Hf3Ti5Si8 (Pmm2): adjusting pressure to reach a set lattice parameter c

The lattice parameter c of Hf3Ti5Si8 (Pmm2) should come to 8.25 Å, within 0.05 Å. The pressure that achieves this is sought with PBEsol in VASP. Runs are possible only at 0, 5, 10 and 20 GPa.

The first run, at 5 GPa, gives 8.86 Å. The value so far is too high. Since pressure usually shortens the lattice parameters, the next setting is 20 GPa. It gives 8.01 Å. Results at 5 GPa and 20 GPa bracket the target. The next run is at 10 GPa, in between, giving 8.25 Å. That is within the tolerance of the target, so the search ends.